**Looking through crystals of four elements for the right density**

The task is to pick out, from 13 crystals of four elements, one with a density of 5.95 g/cm³ within 0.30 g/cm³. The candidates are calculated singly with PET-OMat-S in UPET.

For guidance we have the mean atomic mass of all candidates, as follows:

| candidate | structure | mean atomic mass (u) |
|---|---|---|
| ZnGeB2C | Pmn2_1 | 34 |
| IrRuW2O10 | Cm | 59 |
| Cr2WMoN4 | P3m1 | 55 |
| NiGeTeS | R3m | 73 |
| Zn3CdTeS3 | R3m | 67 |
| Al3GaSb2As2 | P-4m2 | 68 |
| Ta5NbC2N4 | Cm | 90 |
| Al6Ni2CuPt | P3m1 | 54 |
| MgNiAsCl | P-6m2 | 48 |
| TiVCr4C4 | C2/m | 35 |
| MnCoNi3Pt3 | Pmmm | 109 |
| TiNbV2N4 | P3m1 | 37 |
| TiCo6Si3Ge3 | P-6m2 | 54 |

We lean on earlier results for crystals of four elements, in which a higher mean atomic mass mostly goes together with a higher density.

First up is IrRuW2O10, with a density of 7.21 g/cm³.

The result is above the target, so the next pick has a lower mean atomic mass. That is MgNiAsCl, with 48 u, and it gives 3.71 g/cm³.

Going by a linear estimate from the last two results, the target lies at a mean atomic mass of about 55 u. The best match left is Cr2WMoN4 at 55 u, giving 9.82 g/cm³.

Too high. Going to a lower mean atomic mass, we tried Al6Ni2CuPt (54 u) and got 6.05 g/cm³.

So this is the crystal we were looking for, and the search ends after four runs.